Using PBEsol in GPAW, we vary the pressure for TaCu3As2I2 (Cmm2) until its mean nearest-neighbour distance comes to 2.417 Å, within 0.003 Å. Keep in mind that runs can be done only at 0, 1.5, 3 and 6 GPa.

The first run, at 3 GPa, gives 2.428 Å.

The value so far is too high. Since pressure usually brings the atoms closer together, the next run uses 6 GPa, which gives 2.411 Å.

The search stops without a setting that hits 2.417 Å within the tolerance. The results for the neighbouring settings 3 GPa and 6 GPa bracket the target, and 6 GPa is the closer of the two, at 2.411 Å. A linear estimate places the target at roughly 4.9 GPa.